Objective: find the biaxial strain in the (0001) plane at which the maximum atomic spin moment of LaFe2BiO6 (R32) reaches 2.593 μB, within 0.010 μB. Method: PBEsol calculations in GPAW. Runs are available only at the following settings: -2.4, -1.6, -0.8 and 0 %.

Run 1 at -2.4 %: 2.448 μB. The extreme setting used first gave a value below the target, so the search continues on one side only, with -1.6 %. The result is 2.527 μB. The last two runs, joined by a straight line, give an estimate of about -0.93 %. The next run is at -0.8 %, the nearest setting available, and gives 2.591 μB. The result meets the target of 2.593 μB within tolerance. The search ends after three runs.